**Selection of crystals of four elements by effective hole mass**

The search seeks, among 15 crystals of four elements, one with an effective hole mass of 1.76 mₑ to within 0.08 mₑ, calculating each candidate in turn with PBE in CP2K. Earlier calculations provide the band gap for every candidate, as shown below.

| candidate | structure | band gap (eV) |
|---|---|---|
| TaInSn2O6 | P4/mmm | 1.5 |
| HfSiGe2O8 | Pm | 1.5 |
| Sr2ScTaO6 | P4/mmm | 1.3 |
| CsAu3AsCl | P3m1 | 0.6 |
| MgHfZnSe4 | C2/m | 1.1 |
| LaLuY2O6 | P3m1 | 4.0 |
| Zn5SnSe3S3 | P3m1 | 0.5 |
| AlIn3As2P2 | Pmm2 | 0.3 |
| NaLiTa2O6 | R32 | 3.0 |
| ZnGeAsP | I2_12_12_1 | 0.5 |
| NbPb2SbO6 | Amm2 | 1.5 |
| Cs2LiScCl6 | R-3m | 3.8 |
| Sr3ZnPtO6 | R-3c | 2.4 |
| HfSi4PbN8 | P1 | 1.0 |
| MgZn2Cd3O6 | C2 | 0.3 |

The choice is guided by earlier results for crystals of four elements, in which the effective hole mass is mostly larger where the band gap is larger. The first candidate, HfSi4PbN8, gives an effective hole mass of 1.23 mₑ. Since the value is too low, TaInSn2O6 follows, with its larger band gap of 1.5 eV. The result is 0.68 mₑ. With TaInSn2O6 the result moved away from the target, so band gap is an imperfect guide. To raise the result, NaLiTa2O6, with a larger band gap of 3.0 eV, is calculated next: 2.47 mₑ. A straight line through the last two results puts the target at a band gap of about 2.4 eV. Of those left, Sr3ZnPtO6 comes nearest (2.4 eV) and gives 1.79 mₑ. It is thus the crystal sought, found after four runs.